# Finding the share of Ta replaced by Hf that gives Ta3Si2Ge4 (C222) a chosen lattice parameter a

We searched for the share of Ta replaced by Hf that gave Ta3Si2Ge4 (C222) a lattice parameter a of 5.018 Å, within 0.007 Å. The calculations used PBEsol in GPAW 26.7.0. The answer had to come from runs at 0, 33.3, 66.7 and 100 %. Those were the only settings allowed.

A first run at 0 % came out at 4.889 Å. The first run sat at the edge of the available settings, and its value came out too low. That left one side to search. 66.7 % came next and gave 4.957 Å. The result improved but did not reach the target. At 100 %, further along, we got 5.022 Å. The result was close enough to the target of 5.018 Å. The search ended after three runs. Interpolating between the runs, exactly 5.018 Å would have been reached at about 98.0 %.